The aim is to identify which of 13 crystals that contain hafnium has a formation energy of -0.4035 eV/atom, within 0.1000 eV/atom. The formation energy is calculated for one candidate at a time with LDA in SIESTA. Values of mean nearest-neighbour distance from earlier calculations are given for all candidates in the following table.

| candidate | structure | mean nearest-neighbour distance (Å) |
|---|---|---|
| Mg4HfSiO8 | F-43m | 1.8603 |
| HfCu2SnO4 | Cm | 2.0757 |
| HfRuB | P-62m | 2.3727 |
| Hf2SeS3 | P3m1 | 2.5321 |
| Hf2TiWC4 | C2/m | 2.1863 |
| SrHfO3 | I4/mcm | 2.1511 |
| HfS2 | P6_3mc | 2.5120 |
| HfTi2N | Cmmm | 2.0829 |
| HfTiB2 | P2_1/m | 2.1138 |
| HfTaSi2 | P4/mmm | 2.5722 |
| HfNbO4 | P2_1/c | 2.0275 |
| Hf3TaC4 | Pm-3m | 2.2620 |
| Zr3HfO8 | P-42m | 2.0599 |

Among crystals that contain hafnium, a larger mean nearest-neighbour distance has mostly been found together with a higher formation energy in earlier results, and the search is guided accordingly.

1. Starting with HfCu2SnO4, a value of -1.7547 eV/atom was obtained.
2. To bring the value up, the next pick had a larger mean nearest-neighbour distance. It was HfRuB, whose mean nearest-neighbour distance was 2.3727 Å, and the result was -0.8244 eV/atom.
3. A straight line through the last two results put the target at a mean nearest-neighbour distance of about 2.5071 Å. Of the remaining candidates, HfS2 came nearest (2.5120 Å) and gave -1.7838 eV/atom.
4. This step, with HfS2, went the wrong way despite the rule of thumb, and the mean nearest-neighbour distance alone clearly does not settle the matter. The search is continued. Being below the target, the result points to a larger mean nearest-neighbour distance. For HfTaSi2 (mean nearest-neighbour distance 2.5722 Å), the calculation gave -0.3520 eV/atom.

The target of -0.4035 eV/atom is thereby met within the tolerance, and this crystal is identified as the one sought.